Among 11 crystals of space group C222, one with a band gap of 5.4 eV, within 0.2 eV, was sought by calculating candidates in sequence with the unnamed code and r2SCAN.

The mean nearest-neighbour distance of each candidate is known from earlier calculations and is listed in the following table.

| candidate | mean nearest-neighbour distance (Å) |
|---|---|
| TiV2Si6 | 2.4893 |
| Zr2Ni2IrRuSi4 | 2.4381 |
| NiCuSn8 | 2.7173 |
| HfSi3O8 | 1.7978 |
| Zr3TiO8 | 2.0124 |
| WMo2Sn6 | 2.8971 |
| Hf2TiO6 | 1.8667 |
| Ge3Sn9O16 | 1.9814 |
| HfSn3O8 | 2.0525 |
| Cd6TeSeS4 | 2.5869 |
| HfSi2O6 | 1.6495 |

Among crystals of space group C222, a larger mean nearest-neighbour distance has mostly gone with a smaller band gap in earlier results. This guided the choice of candidates.

A first calculation for WMo2Sn6 gave 0.3 eV. The value was too low. Ge3Sn9O16 has a smaller mean nearest-neighbour distance (1.9814 Å) and gave 1.8 eV. As the result was below the target, the next candidate needed a smaller mean nearest-neighbour distance. HfSi2O6, with 1.6495 Å, gave 5.5 eV. Its value matches the target of 5.4 eV within the tolerance, so this is the crystal I was looking for.